CdPbS2 (P4/mmm) and pressure: a step-by-step search for a wanted lattice parameter a

Here we search for the pressure that brings the lattice parameter a of CdPbS2 (P4/mmm) to 4.0422 Å, to within 0.0060 Å. Each trial is a calculation with PBE in VASP 6.6.1. Only 0, 2, 4 and 6 GPa are available as settings for the runs, and any answer must be chosen from among them.

Our first calculation, at 0 GPa, yields 4.0854 Å.

Because the current value is too high, we need to push it the other way. Here a basic physical fact helps: pressure usually shortens the lattice parameters. Following it, we choose 2 GPa and obtain 4.0419 Å.

We have found the setting we were looking for: 2 GPa gives 4.0419 Å, which meets the target of 4.0422 Å after two runs.

For a more precise answer, interpolation between the runs puts exactly 4.0422 Å at about 1.99 GPa.